**Hf3Se5S (single layer): setting the ionisation energy by changing the biaxial strain in its plane**

At which biaxial strain in its plane does the ionisation energy of Hf3Se5S (single layer) reach 5.741 eV, within 0.010 eV? Calculations with PBE in GPAW answer this. Only the values 0, +0.8, +1.6 and +2.4 % can be sampled in the calculations.

The search begins at 0 %, which gives 5.673 eV. Run one used the outermost setting, and the value came out too low. The remaining settings are all on one side. The search moved to +0.8 %. This run gave 5.746 eV. This value is close enough to the target. The search is complete after two runs. The runs, interpolated, place an exact 5.741 eV at about +0.745 %.